### Searching crystals of space group Cm for a target volume per atom

We look for a volume per atom of 30.090 Å³, within 0.400 Å³, among 13 crystals of space group Cm. One crystal is calculated at a time. The method is PBE+D3(BJ), and the program is VASP. The mean atomic masses of all candidates are known in advance. They are shown below.

| candidate | mean atomic mass (u) |
|---|---|
| Si2SeS3 | 38.55 |
| La2C2IBr | 84.77 |
| Pt2SnSe3S3 | 93.55 |
| HfPt2TeSeS4 | 100.38 |
| CdSn5O6 | 66.83 |
| TiSn2Se5S | 79.13 |
| NbVAs2Br2 | 75.58 |
| BiSb3Te4Se2 | 124.26 |
| HfSn3Se8 | 97.20 |
| GeSnBi4Te8 | 146.29 |
| GaIn3Te2Se2 | 103.42 |
| WSnS4 | 71.80 |
| BiSbAs2Te5Se | 119.76 |

Candidates are chosen with one trend in mind. In earlier results for crystals of space group Cm, those with a higher mean atomic mass mostly show a larger volume per atom.

For Pt2SnSe3S3, the first candidate, the volume per atom is 20.643 Å³.

The value falls short of the target. The search moves to a higher mean atomic mass. BiSb3Te4Se2 has 124.26 u and gives 30.209 Å³.

The search is complete after two runs. This crystal meets the target.